Worked exercise: using PBEsol in VASP, determine the pressure for which the mean nearest-neighbour distance of AlPO4 (P3_121) equals 1.5613 Å to within 0.0005 Å. Only the settings 0, 5, 10 and 15 GPa can be computed. Intermediate values are not available.

A first calculation at 0 GPa yields 1.5695 Å.

As the current value is too high and pressure usually brings the atoms closer together, the search moves to 5 GPa. This gives 1.5663 Å.

A straight line through the last two runs reaches the target at about 12.8 GPa. The nearest available setting is 15 GPa, which gives 1.5604 Å.

Since the target falls between the values found at 5 GPa and 15 GPa, we try 10 GPa, which sits between them, and obtain 1.5631 Å.

Between 10 GPa and 15 GPa there are no further settings, and although their results straddle 1.5613 Å, neither is close enough. We report 15 GPa as the closest, at 1.5604 Å. Drawing a straight line between the two results, the target would be met at about 13.3 GPa.